The volume per atom of Pb (fcc) as a function of the pressure

Calculations with VASP 6.6.1, using PBEsol, are employed to determine the pressure at which the volume per atom of Pb (fcc) equals 29.41 Å³ to within 0.10 Å³. Calculations are, however, available only at 0, 1, 2 and 4 GPa, so the answer must be drawn from these settings alone.

The first run, at 2 GPa, gives 28.92 Å³. Because pressure lowers the volume per atom, a value that is too low indicates which side of the range to explore. The next run, at 1 GPa, yields 29.45 Å³. With the target met to within the tolerance, nothing further is required.